Which biaxial strain in the (100) plane gives ZrMoO6 (Pmm2) the wanted density

This search looks for the biaxial strain in the (100) plane that gives ZrMoO6 (Pmm2) a density of 4.02 g/cm³, within 0.01 g/cm³. Each run is a calculation with PBEsol in VASP. The calculations could be run only at -3, -2, -1 and 0 %.

At 0 %, the first calculation yields 3.80 g/cm³. The result is too low. Basic physics says that stretching a crystal usually lowers its density. This makes -2 % the sensible next setting. It returns 3.94 g/cm³. Following a straight line through the last two points leads to about -3.1 %. The nearest setting on offer is -3 %, and it yields 4.02 g/cm³. This result is close enough to the target of 4.02 g/cm³. The search is over after three runs.